Adjusting biaxial strain in the (100) plane in YCuSe2 (P2_1/c) until the minimum direct gap matches the target

Question for this entry: at which biaxial strain in the (100) plane does the minimum direct gap of YCuSe2 (P2_1/c) come to 0.94 eV (within 0.02 eV)? I answer it with PBEsol runs in VASP. My runs have to be done at one of -3, -1.5, 0, +1.5 and +3 %.

I started at 0 % and got 0.83 eV.
The value is below the target. To find out which way to move, I ran −1.5 %, which gives 0.95 eV.
Good enough: the result is within tolerance, and I made two runs in total.